At which pressure would the lattice parameter c of CdPbTeSe (R3m) come to 20.971 Å, within 0.030 Å? This was determined by r2SCAN calculations in GPAW. The workflow allowed runs at 0, 1.5, 3, 4.5 and 6 GPa and at no other settings.

The first run, at 0 GPa, gave 21.168 Å.

The run left the value too high. As pressure usually shortens the lattice parameters, the setting was moved to 1.5 GPa, and the result was 20.966 Å.

The tolerance was met at this point, and the search ended.